Here the target is a mean nearest-neighbour distance of 1.8078 Å for Al2O3 (C2/m), within 0.0008 Å, and the quantity we vary is the strain along [001] under uniaxial stress. Calculations are done with MACE-MPA-0 in MACE 0.3.16. Keep in mind that calculations are available only at -2.4, -1.2, 0, +1.2 and +2.4 %, so the answer has to be one of these settings.

The first run, at +1.2 %, gives 1.8061 Å. So far the result is too low. Recall that stretching a crystal usually moves its atoms apart. Following that, we try +2.4 % next and obtain 1.8082 Å. The result lies within the tolerance, and we are done. Interpolated between the runs we made, the setting for exactly 1.8078 Å is about +2.17 %.